Fe2CoNiB4 (Pm): biaxial strain in the (010) plane for a specified maximum atomic spin moment

Task: find the biaxial strain in the (010) plane at which the maximum atomic spin moment of Fe2CoNiB4 (Pm) reaches 0.74 μB, within 0.01 μB. Calculations with PBEsol in GPAW answer this. Only the following settings are available for runs: 0, +1, +2 and +3 %.

At 0 %, the result is 0.68 μB.
The opening run at the end of the available range fell short of the target. With one side excluded, +2 % is tried next. It gives 0.81 μB.
A straight-line estimate gives about +0.9 %. The nearest setting, +1 %, yields 0.74 μB.
That meets the target within the tolerance. The search stops here after three runs.